At which biaxial strain in the (001) plane does the density of Cs2BrCl (C2/m) come to 3.272 g/cm³, within 0.005 g/cm³? Calculations with PET-OMat-S in UPET are used to answer this. Runs are possible at -0.8, 0, +0.8 and +1.6 % only, so the answer has to be one of these settings.

At 0 %, the first run yields 3.338 g/cm³.

With the value too high, the choice of the next setting follows from the fact that stretching a crystal usually lowers its density. It is +1.6 %, with a result of 3.275 g/cm³. That result lies close enough to 3.272 g/cm³, so no further run is needed.